## The band gap of crystals of space group Amm2: picking a crystal that meets a target

The task: among 11 crystals of space group Amm2, find one with a band gap of 2.14 eV, give or take 0.08 eV. Each candidate is calculated separately with RPBE, using Quantum ESPRESSO 7.5. Before these calculations, the crystal structures had been relaxed with PBE. The candidates and their known mean atomic mass are as follows.

| candidate | mean atomic mass (u) |
|---|---|
| Zn3CdSeS3 | 60.46 |
| AlFeBi2O6 | 59.68 |
| WMoO6 | 46.97 |
| YScSb4 | 103.48 |
| Zn2Cd2SeS3 | 66.34 |
| HfTiSi4 | 56.45 |
| Ta2NbVO10 | 47.55 |
| Zr2VCo3Si3 | 54.94 |
| Cd4SeS3 | 78.10 |
| ZnCd3SeS3 | 72.22 |
| KLaTi2O6 | 36.97 |

Earlier results for crystals of space group Amm2 show that those with a higher mean atomic mass mostly have a smaller band gap. We use this to guide the choice.

The first candidate is AlFeBi2O6. Its band gap comes out as 1.20 eV. This is too low, so a crystal with a lower mean atomic mass is chosen next: KLaTi2O6, with a mean atomic mass of 36.97 u. It gives 2.18 eV. That matches the target of 2.14 eV, so the search ends with this crystal.